The question is which share of W replaced by Mo brings the lattice parameter b of W2SeS3 (single layer) to 10.9254 Å, within 0.0010 Å. Calculations with LDA in VASP 6.6.1 answer it. Runs are possible only at 0, 25, 50, 75 and 100 %.

The search starts at 75 %. The result is 10.9194 Å. The value is too low, and one run gives no direction. So the next run is at 25 %. It gives 10.9316 Å. A straight line through the last two results points to roughly 50 %. The next run uses 50 %, the nearest setting. It yields 10.9254 Å. This matches the target within the tolerance. The search ends here.